The longitudinal speed of sound of 14 crystals that contain scandium is calculated one by one with PET-OMAD-S (UPET 0.3.1) until one reaches 8.643 km/s within 0.200 km/s. Volume per atom for each candidate, from earlier calculations:

<table>
<tr><th>candidate</th><th>structure</th><th>volume per atom (Å³)</th></tr>
<tr><td>Sc3InB</td><td>Pm-3m</td><td>19.924</td></tr>
<tr><td>ScSnSe2I</td><td>I-4m2</td><td>32.362</td></tr>
<tr><td>YScS2</td><td>P4/mmm</td><td>18.859</td></tr>
<tr><td>ScAlAu2</td><td>Heusler</td><td>17.195</td></tr>
<tr><td>ScF3</td><td>ReO3 type</td><td>16.279</td></tr>
<tr><td>YSc2AlN4</td><td>P2/m</td><td>11.365</td></tr>
<tr><td>LaSc2AlN4</td><td>P2/m</td><td>12.469</td></tr>
<tr><td>Sc2PbTe4</td><td>Pnma</td><td>29.455</td></tr>
<tr><td>ScNbVMo</td><td>Pm</td><td>16.386</td></tr>
<tr><td>YScAl2N4</td><td>P2/m</td><td>10.508</td></tr>
<tr><td>Y2Sc3Al3InN9</td><td>P31m</td><td>11.010</td></tr>
<tr><td>YScIn2N4</td><td>P2/m</td><td>12.625</td></tr>
<tr><td>ScP</td><td>rock salt</td><td>18.048</td></tr>
<tr><td>ScAlGaBP4</td><td>Pm</td><td>18.403</td></tr>
</table>

Among crystals that contain scandium, those with a larger volume per atom have mostly had a lower longitudinal speed of sound in earlier results, so the search uses volume per atom as a guide.

ScP first. Result 7.162 km/s. Below target, so smaller volume per atom next: YScIn2N4, volume per atom 12.625 Å³, gives 6.596 km/s. Against the heuristic: YScIn2N4 is further from the target. Volume per atom is not all that counts. Continuing. To bring the result up, YScAl2N4 is calculated next, with a smaller volume per atom of 10.508 Å³. It gives 8.562 km/s. Accepted as the crystal looked for. Total: three runs.